To find which of 10 crystals that contain aluminium has a formation energy of -3.075 eV/atom within 0.070 eV/atom, I calculated the candidates one by one using SIESTA at the PBEsol+D3 level. I list below the mean nearest-neighbour distance of the candidates, as known from earlier calculations.

<table>
<tr><th>candidate</th><th>structure</th><th>mean nearest-neighbour distance (Å)</th></tr>
<tr><td>AlIn4SbP4</td><td>Cm</td><td>2.5062</td></tr>
<tr><td>AlAuO2</td><td>P6_3/mmc</td><td>1.9636</td></tr>
<tr><td>Al2SeS</td><td>P6_3mc</td><td>2.3869</td></tr>
<tr><td>AlGaAg2O4</td><td>P-3m1</td><td>1.9893</td></tr>
<tr><td>AlIn4SbP4</td><td>I-4</td><td>2.4888</td></tr>
<tr><td>AlIn3Hg2Te8</td><td>C2</td><td>2.7468</td></tr>
<tr><td>Al2O3</td><td>R3m</td><td>1.8630</td></tr>
<tr><td>Al6SbAs3N2</td><td>P3m1</td><td>2.1962</td></tr>
<tr><td>Al5InP6</td><td>P31m</td><td>2.3795</td></tr>
<tr><td>AlGa3Sb4</td><td>P-4m2</td><td>2.6515</td></tr>
</table>

Earlier results show a tendency among crystals that contain aluminium: a larger mean nearest-neighbour distance mostly goes with a higher formation energy. This served as a guide for the choice.

I began with Al5InP6, which gave -0.499 eV/atom. To bring the value down, I chose Al2O3, whose mean nearest-neighbour distance is smaller at 1.8630 Å. Its result was -3.064 eV/atom. That places the crystal within the tolerance, and the search among the candidates ended there.